This section looks for one among 11 crystals of space group Immm that contain nitrogen with a bulk modulus of 208 GPa, within 3 GPa. Candidates are calculated one at a time with PET-MAD-S 1.6 in UPET. For each candidate, the mean nearest-neighbour distance is already known from earlier calculations. The following table gives these values.

<table>
<tr><th>candidate</th><th>mean nearest-neighbour distance (Å)</th></tr>
<tr><td>Sc6InN7</td><td>2.24</td></tr>
<tr><td>Zr3CN2</td><td>2.31</td></tr>
<tr><td>YSc4N5</td><td>2.24</td></tr>
<tr><td>Hf2NbCN2</td><td>2.24</td></tr>
<tr><td>Sc3Al2N5</td><td>2.10</td></tr>
<tr><td>YSc2N3</td><td>2.26</td></tr>
<tr><td>AlGa2N3</td><td>2.06</td></tr>
<tr><td>AlIn2N3</td><td>2.16</td></tr>
<tr><td>Zr2HfTi2N5</td><td>2.20</td></tr>
<tr><td>Y2AlN3</td><td>2.23</td></tr>
<tr><td>ZrTi4N5</td><td>2.13</td></tr>
</table>

Earlier results for crystals of space group Immm that contain nitrogen show that those with a larger mean nearest-neighbour distance mostly have a lower bulk modulus. This guides the choice.

The search begins with Sc3Al2N5, which gives 216 GPa.

Since this is too high, ZrTi4N5 is chosen next. Its mean nearest-neighbour distance, 2.13 Å, is larger. It gives 244 GPa.

For ZrTi4N5, the value moved away from the target, against the rule. The mean nearest-neighbour distance alone does not decide the result. The search continues. Since the value is too high, the next candidate should have a larger mean nearest-neighbour distance. I take Y2AlN3 (2.23 Å), which yields 170 GPa.

This is too low. So the next candidate should have a smaller mean nearest-neighbour distance. It is AlIn2N3, with a mean nearest-neighbour distance of 2.16 Å. It gives 208 GPa.

The value is close enough to 208 GPa. This crystal is therefore the answer.